Among 10 films with (100) faces, one with a density of states near the Fermi level of 0.9 states/eV per atom, within 0.1 states/eV per atom, is to be found. Candidates are calculated one by one with LDA in the unnamed plane-wave code.

Before the search, we gather the mean nearest-neighbour distance of each candidate from earlier calculations into a table.

```
candidate	crystal structure	film	mean nearest-neighbour distance (Å)
NiGe(100)	Pnma	10.5 Å	2.3147
Co3Pd2PtSeO5(100)	–	13 Å, Se at the surface	1.9151
Ta5Nb2W7(100)	–	11 Å, Nb at the surface	2.6764
Al6CuIrMo(100)	I4mm	8.0 Å	2.4659
Co3Pd2PtSO5(100)	–	13 Å, S at the surface	1.9033
TaW(100)	Cmmm	8.0 Å	2.6455
TiVO4(100)	Cmmm	12.8 Å	1.8190
Li2FeNiO4(100)	I-4m2	5.9 Å	1.8806
La3Sn7(100)	Cmmm	6.8 Å	3.1515
AlNi3Ge2(100)	–	8 Å, Al at the surface	2.3106
```

Earlier calculations on films with (100) faces show that the density of states near the Fermi level mostly increases with the mean nearest-neighbour distance. This rule, which we apply only to films with (100) faces, guides the choice. For the first candidate, Co3Pd2PtSeO5(100), we obtain a density of states near the Fermi level of 0.4 states/eV per atom. Too low. We therefore choose Ta5Nb2W7(100), whose mean nearest-neighbour distance is larger (2.6764 Å), and find 1.1 states/eV per atom. Drawing a straight line through the last two points, we expect the target near a mean nearest-neighbour distance of 2.4589 Å. The closest remaining candidate is Al6CuIrMo(100), at 2.4659 Å, which yields 0.5 states/eV per atom. From a straight line through the last two results we estimate a mean nearest-neighbour distance of 2.6062 Å. The nearest candidate left is TaW(100), with 2.6455 Å, giving 0.9 states/eV per atom. Since this crystal meets the target, the search is finished after four runs.